Which of 12 crystals of three elements has an elastic constant C44 of 178.0 GPa within 6.0 GPa? The elastic constant C44 is calculated with PET-OMat-S in UPET, one candidate at a time.

From earlier calculations, the candidates have the following volumes per atom.

\begin{tabular}{lrr}
\hline
candidate & structure & volume per atom (Å³) \\
\hline
Co3Ge2S2 & R-3m & 13.95 \\
Ti2AlN3 & P-3m1 & 9.27 \\
LiBeSb & P4/nmm & 17.97 \\
FeNi6Pd & P4/mmm & 11.49 \\
HfMn6Ga6 & P6/mmm & 14.19 \\
Ni3IrSi2 & P-3m1 & 11.63 \\
NbV4C5 & I4/mmm & 9.59 \\
Fe6CoPt & P4/mmm & 12.34 \\
TiAlO3 & R3c & 9.75 \\
Si6GeC7 & R3m & 10.72 \\
GaAlSb2 & R3m & 30.13 \\
Al2CO & R-3m & 10.15 \\
\hline
\end{tabular}

Among crystals of three elements, a larger volume per atom has mostly gone with a lower elastic constant C44 in earlier results. The choice is guided by this.

The search begins with HfMn6Ga6, with an elastic constant C44 of 63.5 GPa.

Too low. The next candidate has a smaller volume per atom: Ti2AlN3, at 9.27 Å³, gives 176.5 GPa.

This is the crystal sought, and the search ends.